**Search over biaxial strain in the (001) plane for the target band gap of CaHBr (P4/nmm)**

This entry tracks a search for the biaxial strain in the (001) plane that brings the band gap of CaHBr (P4/nmm) to 3.72 eV, within 0.01 eV, using PBE+D3(BJ) calculations in the unnamed code. Calculations are available only at the following settings: -1, 0, +1 and +2 %.

Starting from 0 %, the first result is 3.86 eV. Too high so far, and one point is not enough to choose a direction. The second run, at +2 %, gives 3.72 eV. This is within the tolerance of the target, so the search stops here after two runs.